Which of 11 crystals of space group Cm that contain sulfur has a density of 7.1 g/cm³, within 0.1 g/cm³? The density is calculated with r2SCAN in VASP, one candidate at a time. Known mean atomic masses of the candidates:

| candidate | mean atomic mass (u) |
|---|---|
| Cd4TeSe2S | 95.91 |
| Cu2HgSnSe3S | 89.42 |
| Hg4TeSe2S | 140.00 |
| Zn4TeSe2S | 72.39 |
| Ga4Te2Se3S | 80.31 |
| K2Na2H4SeS3 | 25.28 |
| Ag2HgSnSe3S | 100.50 |
| Sn2Pb3Se4S | 120.70 |
| Cu2SnS3 | 57.00 |
| Mg6Te4SeS | 63.94 |
| ZnCd3Se2S2 | 78.08 |

For crystals of space group Cm that contain sulfur, a higher mean atomic mass has mostly been found together with a higher density in earlier results. The next candidate was selected on this basis. For Cu2HgSnSe3S, taken first, the density is found to be 6.2 g/cm³. The value falls short of the target. A higher mean atomic mass is chosen, that of Ag2HgSnSe3S (100.50 u), giving 6.1 g/cm³. Contrary to expectation, Ag2HgSnSe3S lies further from the target. So the mean atomic mass alone does not decide the outcome, and the search goes on. Since the result is too low, Sn2Pb3Se4S follows, its mean atomic mass being higher at 120.70 u. It gives 7.1 g/cm³. The crystal sought is therefore this one. No further candidates were examined.